# Search among crystals that contain gallium for a set minimum direct gap

We search 12 crystals that contain gallium for a minimum direct gap of 0.44 eV, allowing 0.10 eV. The minimum direct gap of each candidate is computed separately with PW91 in SIESTA 5.4.2.

The table lists the mean nearest-neighbour distance for each candidate, taken from earlier calculations.

```
candidate	mean nearest-neighbour distance (Å)
Al3GaO6 (Cm)	1.820
GaInO3 (R3c)	2.008
GaP (wurtzite)	2.395
LiHf2GaO6 (Pmm2)	2.010
GaPO4 (I-4)	1.617
GaInP2 (R3m)	2.450
YGaN2 (P-4m2)	2.101
ZnGaTlO4 (R3m)	2.030
SrGaSiH (P3m1)	2.131
Ga2AsP (P-4m2)	2.443
GaP (zinc blende)	2.398
LiGaO2 (R3m)	1.866
```

Earlier results for crystals that contain gallium show that those with a larger mean nearest-neighbour distance mostly have a smaller minimum direct gap. This guides the choice of candidates.

The first candidate is LiHf2GaO6, and its minimum direct gap comes out as 1.76 eV.

To bring the value down, the next candidate has a larger mean nearest-neighbour distance. This is GaP (wurtzite) at 2.395 Å, giving 1.28 eV.

Since the value is above the target, we turn to GaInP2, with a larger mean nearest-neighbour distance of 2.450 Å. It returns 0.48 eV.

GaInP2 meets the target with 0.48 eV, after three runs.